### Tuning the refractive index of TiO2 (Pbcn) through the biaxial strain in the (010) plane

At which biaxial strain in the (010) plane does the refractive index of TiO2 (Pbcn) reach 2.75, within 0.01? Calculations with PBE in VASP are used to find out. The accessible settings are limited to -3, -1.5, 0, +1.5 and +3 %.

The search begins at 0 %, which gives 2.73. This is too low, and one run does not show which direction to take. A second run at +1.5 % gives 2.75. With the target at 2.75, the result falls within the tolerance. The search therefore stops.